This search goes through 14 crystals that contain silicon to find an effective electron mass of 0.608 mₑ, within 0.010 mₑ. One candidate is calculated at a time, using r2SCAN in VASP. Before these calculations, the structures had been relaxed with PBEsol.

Known values of the band gap, from earlier calculations, are listed for each candidate below.

```
candidate	structure	band gap (eV)
SiO2	I4/mmm	6.027
ZnSiO3	Ibam	3.960
Hf3SiO8	C2/m	3.374
Si4Ge5Sn	Cm	0.528
Si9Ge	Cm	0.759
ZrSiGe2O8	P3m1	3.983
Li4SiPCN3	Amm2	1.705
ZnSiO3	C2/m	3.500
Hf2SiSnO8	I-4m2	4.150
SiGeSn2O8	Pmmm	1.768
SiSn3O8	C2/m	2.046
LaYSi2O7	C2	5.412
Si5Sn	C2/m	0.487
Si3PbC4	P-43m	2.376
```

Among crystals that contain silicon, a larger band gap mostly goes with a larger effective electron mass, according to earlier results. The search uses this as a guide.

For a start, LaYSi2O7 is taken. Its effective electron mass is 0.577 mₑ.

The value lies below the target, so the next candidate needs a larger band gap. SiO2, with 6.027 eV, gives 0.609 mₑ.

That matches the target of 0.608 mₑ, so this is the crystal sought. The search stops here.